I searched for the strain along [110] under uniaxial stress that gives Al4CuRu (I422) a volume per atom of 15.904 Å³, accepting a deviation of 0.005 Å³. All runs used optB88-vdW with SIESTA. Runs are possible at -0.5, 0, +0.5 and +1 % and at no other settings.

At +0.5 %, the calculation gives 15.871 Å³. At this point the result is too low. It is known that stretching a crystal usually gives it more volume, so the search moves to +1 %. This gives 15.904 Å³. The result is within the tolerance, which ends the search after two runs.